At which biaxial strain in the (001) plane does the volume per atom of NiPtW2 (Pmmm) reach 14.760 Å³? A deviation of 0.020 Å³ is allowed. The runs use PBE in the unnamed plane-wave code. The settings at which a calculation may be performed are restricted to 0, +0.5, +1 and +1.5 %.

The search begins at +1 %. There the value is 14.797 Å³. So far the result was too high. It is known that stretching a crystal usually gives it more volume. That pointed to 0 % as the next setting. The run gave 14.594 Å³. Now the target is enclosed by the runs at 0 % and +1 %. The next setting, +0.5 %, sits between them. It gives 14.694 Å³. The search ends without a match. +0.5 % and +1 % are neighbouring settings. Their results bracket 14.760 Å³. Both miss the tolerance. +1 % comes closest, with 14.797 Å³. Linear interpolation puts the target at about +0.82 %.

Below is a summary of all runs. They follow the order in which they were carried out.

| strain (%) | volume per atom (Å³) |
|---|---|
| 1 | 14.797 |
| 0 | 14.594 |
| 0.5 | 14.694 |